This section identifies which of 12 films with (100) faces has an electron affinity of 3.52 eV, within 0.07 eV. We calculated candidates one by one with optB88-vdW in CP2K 2026.2. Before these calculations, the structures were relaxed with PBEsol.

Earlier calculations provide the band gap for all candidates. The table lists them.

```
candidate        crystal structure                    film  band gap (eV)
Li2SnO3(100)                Cmc2_1                  10.1 Å           2.56
Hf3Se2O4(100)                    –  8 Å, Se at the surface           0.86
Si2Ge(100)                    C2/m        17.5 Å, H-capped           0.90
Sr2ZnAsP(100)               Cmc2_1                   8.4 Å           0.51
In5SbP4(100)                 I-4m2                   4.3 Å           1.05
ZnCd4Se3S2(100)               Imm2                   4.2 Å           2.16
HfO2(100)                        –   7 Å, O at the surface           3.74
CsScF4(100)                  I-4m2                   4.1 Å           5.98
Al2InP3(100)                 I-4m2                   4.0 Å           1.96
ZrTiO4(100)                 Pmn2_1                   3.9 Å           4.24
Zn5TeSe2S2(100)               Imm2                   6.0 Å           1.41
Ga3SbAs2(100)                 Imm2                   8.2 Å           0.87
```

Among films with (100) faces, a larger band gap mostly goes with a smaller electron affinity, according to earlier results. This trend guided the search.

1. The first calculation, for Al2InP3(100), gives 3.99 eV.
2. To lower the result, we chose Li2SnO3(100), whose band gap is larger (2.56 eV). This gives 3.89 eV.
3. The linear estimate for the band gap is 4.78 eV. Among those left, ZrTiO4(100) is closest, at 4.24 eV. Its value is 3.56 eV.

This is the crystal that was sought.